Which of 12 crystals with the zinc-blende structure has a band gap of 1.328 eV, to within 0.060 eV? We calculate the band gap for one candidate at a time, using WC in ABINIT.

From earlier calculations we already know the volume per atom of each candidate:

```
candidate  volume per atom (Å³)
ZnTe                      27.98
TaGe                      24.22
BP                        11.57
AlAs                      22.86
NbP                       21.22
SnC                       15.99
HgTe                      34.83
BeSe                      16.91
GePb                      31.75
AlP                       20.46
SiGe                      21.27
SiC                       10.32
```

We can use earlier results for crystals with the zinc-blende structure here: those with a larger volume per atom mostly have a smaller band gap, so this guides the choice.

First, HgTe: the calculation gives 0.000 eV. That falls short of the target, so we choose a candidate with a smaller volume per atom, namely SiGe at 21.27 Å³. The calculation gives 0.471 eV. The result is below the target, so the next candidate should have a smaller volume per atom. We choose BP, with 11.57 Å³, and get 1.149 eV. That is too low, so we pick a crystal with a smaller volume per atom: SiC, whose volume per atom is 10.32 Å³. It gives 1.275 eV. This is close enough, so this crystal is our answer after four runs.